Finding a crystal with a set transverse speed of sound among crystals that contain lithium

Target: a transverse speed of sound of 1.678 km/s, within 0.100 km/s. Candidates: 16 crystals that contain lithium. Each is calculated in turn with PBEsol in Quantum ESPRESSO 7.5. The following table gives each candidate with its mean atomic mass, known beforehand.

```
candidate      structure  mean atomic mass (u)
RbLiSe            P4/nmm                  57.1
Li2PdO2             Immm                  30.5
Li4H3Cl            Pm-3m                   8.3
LiPt2        cubic Laves                 132.4
NaLi3Br4           Pm-3m                  45.4
LiGa               Fd-3m                  38.3
LiAl2Pt          Heusler                  64.0
Li2VSbO6             R-3                  28.3
LiInS2              R-3m                  46.5
Li2CuSn            F-43m                  49.0
LiPt3         Cu3Au type                 148.0
Li4SiGeO6             Cm                  18.7
Li4HI3             Pm-3m                  51.2
CsLi3Br4           Pm-3m                  59.2
Li4Al4SiGe3        P-43m                  31.8
LiI             wurtzite                  66.9
```

Earlier results cover crystals that contain lithium. Within this group, the transverse speed of sound is mostly lower when the mean atomic mass is higher. This trend guides the next choice.

The first candidate is LiI. Its transverse speed of sound comes out as 1.148 km/s. The result falls short. The search moves to a lower mean atomic mass. The candidate is Li2CuSn, at 49.0 u. The result is 2.612 km/s. The last two results define a straight line. It reaches the target near a mean atomic mass of 60.4 u. CsLi3Br4 is the nearest candidate left, at 59.2 u. It gives 1.673 km/s. Its value meets the target of 1.678 km/s within the tolerance. The search stops with this crystal.